We look among 10 crystals that contain arsenic for one with a density of 5.73 g/cm³, to within 0.20 g/cm³. Each candidate is calculated separately with PBEsol in VASP. For each candidate the mean atomic mass is known in advance. The values are as follows.

```
candidate            mean atomic mass (u)
ScTaSnAs (Pmmn)                     104.9
BaSrCdAs2 (P3m1)                     97.4
B3SbAsP (P3m1)                       43.3
VMnBiAs (P3m1)                       97.4
In3SbAs2 (Cm)                       102.7
CsRbAl2As2O7 (Imm2)                  41.1
AlGaIn2As4 (Pmm2)                    78.3
Sc3AlGa4As8 (Pm)                     65.0
Ga4AsPN2 (I-42m)                     51.6
Ga3In3Sb3As2P (Pm)                   91.6
```

We rely on a trend seen earlier for crystals that contain arsenic: where the mean atomic mass is higher, the density is mostly higher as well. This helps decide which candidate comes next.

First up is BaSrCdAs2, with a calculated density of 5.42 g/cm³. The result falls short, so we pick In3SbAs2, with a higher mean atomic mass of 102.7 u. Its result is 5.63 g/cm³. This crystal falls within the tolerance of the target, so the search ends with it.